Calculations with revPBE, run in Quantum ESPRESSO 7.5, are used here to find the biaxial strain in its plane that brings the band gap of WS2 (single layer) to 1.923 eV within 0.007 eV. Not every setting is open to calculation. Runs can be carried out at -2, -1, 0, +1 and +2 % only.

A first calculation is made at +2 %. It returns 1.290 eV. With the first run at a limit of the range and its value too low, the remaining candidates all lie on one side. Trying +1 % next gives 1.524 eV. The last two points, joined by a straight line, suggest about -0.7 %. Taking the nearest setting, -1 %, the result is 1.903 eV. Heading the right way but not yet there, the next calculation goes on to -2 %. It returns 1.921 eV. That meets the target within the tolerance, so no further runs are needed.